Search for a target density of states near the Fermi level among crystals of space group Fm-3m that contain tin

Calculations with PBE in VASP 6.6.1, carried out for one candidate at a time, are used to find which of 9 crystals of space group Fm-3m that contain tin has a density of states near the Fermi level of 0.527 states/eV per atom within 0.020 states/eV per atom.

From earlier calculations, the candidates have the following values of mean nearest-neighbour distance.

| candidate | mean nearest-neighbour distance (Å) |
|---|---|
| Si3Sn | 2.8758 |
| NbSnPb2O6 | 2.2071 |
| Fe3Sn | 2.6055 |
| Zn6SnPbO2 | 2.3711 |
| Cu3Sn | 2.6712 |
| Ge3Sn | 3.0356 |
| Sr2TaSnO6 | 2.2084 |
| Sr2NbSnO6 | 2.2050 |
| Ba2RuSnO6 | 2.2174 |

The choice of candidates rests on a trend seen in earlier results for crystals of space group Fm-3m that contain tin, where a larger mean nearest-neighbour distance mostly comes with a higher density of states near the Fermi level. For the first candidate, Sr2NbSnO6, the calculation gives 0.212 states/eV per atom. As the result falls short of the target, the next candidate has a larger mean nearest-neighbour distance. This is Cu3Sn, at 2.6712 Å, which gives 0.219 states/eV per atom. A result below the target calls for a crystal with a larger mean nearest-neighbour distance. The next candidate, Ge3Sn (3.0356 Å), gives 0.528 states/eV per atom. This crystal is therefore the one sought, and the search ends.